I looked for the pressure at which the lattice parameter c of ZrHf5N6 (P-6m2) comes to 16.1415 Å, within 0.0100 Å, using PBEsol in GPAW. Runs are possible only at 0, 4, 8 and 16 GPa.

Starting at 16 GPa gives 15.9530 Å. The value so far is too low. Since pressure usually shortens the lattice parameters, the next run was 4 GPa, which gave 16.1467 Å. The result is within the tolerance. The search is finished after two runs. Interpolated between the runs, the value 16.1415 Å falls at about 4.32 GPa.